Among 11 crystals that contain tellurium, one is sought whose Debye temperature equals 357.5 K within 10.0 K. The candidates are calculated one after the other with MACE-MPA-0 in MACE.

Earlier calculations provide the mean nearest-neighbour distance for every candidate, as shown below.

```json
[
  {"candidate": "Ge4Te3S (Pm-3m)", "mean nearest-neighbour distance (Å)": 2.94},
  {"candidate": "Mg2Zn2CdTe5 (Imm2)", "mean nearest-neighbour distance (Å)": 2.76},
  {"candidate": "TiAlAgTe4 (I-4)", "mean nearest-neighbour distance (Å)": 2.67},
  {"candidate": "Zn5HgTeS5 (P3m1)", "mean nearest-neighbour distance (Å)": 2.41},
  {"candidate": "Zn3TeO6 (R3)", "mean nearest-neighbour distance (Å)": 1.99},
  {"candidate": "Mg3ZnTeS3 (Amm2)", "mean nearest-neighbour distance (Å)": 2.47},
  {"candidate": "Sc2TeO6 (R-3)", "mean nearest-neighbour distance (Å)": 1.96},
  {"candidate": "Mg2TeSe (R3m)", "mean nearest-neighbour distance (Å)": 2.66},
  {"candidate": "Zr4TeS3O4 (R3)", "mean nearest-neighbour distance (Å)": 2.28},
  {"candidate": "KHgTe (C2/m)", "mean nearest-neighbour distance (Å)": 3.10},
  {"candidate": "CdPb4Te5 (C2/m)", "mean nearest-neighbour distance (Å)": 3.19}
]
```

The choice is guided by earlier results for crystals that contain tellurium: where the mean nearest-neighbour distance is larger, the Debye temperature mostly takes a smaller value. The search begins with Sc2TeO6. Its Debye temperature is calculated to be 417.6 K. As the value exceeds the target, the next candidate should have a larger mean nearest-neighbour distance. This is Zr4TeS3O4, at 2.28 Å, which gives 356.0 K. The search is thus complete: this crystal meets the requirement within the tolerance.